Finding the strain along [110] under uniaxial stress that gives BN (zinc blende) a chosen uniaxial stress

In this search, the setting that changes is the strain along [110] under uniaxial stress, and the goal is a uniaxial stress of 19.0 GPa for BN (zinc blende), within 2.0 GPa. All runs use PBEsol in GPAW 26.7.0. The calculations can only be carried out at a fixed set of settings, namely -2.4, -1.2, +1.2 and +2.4 %.

The first run, at -1.2 %, gives -11.3 GPa.

With the current result too low, physics offers a clear hint: more stretching needs more tensile stress. Following that hint, the search moves to +1.2 %, which gives 10.5 GPa.

A straight line through the last two runs reaches the target at about +2.1 %. The nearest available setting is +2.4 %, which gives 20.1 GPa.

This is close enough to the target of 19.0 GPa, so the search stops after three runs.

The table below lists every run described above, in the order in which it was carried out.

| strain (%) | uniaxial stress (GPa) |
|---|---|
| -1.2 | -11.3 |
| 1.2 | 10.5 |
| 2.4 | 20.1 |